Using PBEsol in the unnamed plane-wave code, we look for the strain along [001] under uniaxial stress that gives TiAl3 (I4/mmm) a basal-plane Drude plasma energy of 4.432 eV, within 0.004 eV. We are restricted to the settings -0.8, 0, +0.8 and +1.6 %, since these are the only ones for which calculations can be run.

A first calculation at 0 % yields 4.387 eV.

The value is too low. Since one run alone does not show which way to go, we make a second at +0.8 %, which gives 4.431 eV. That is within the tolerance, and the search stops here.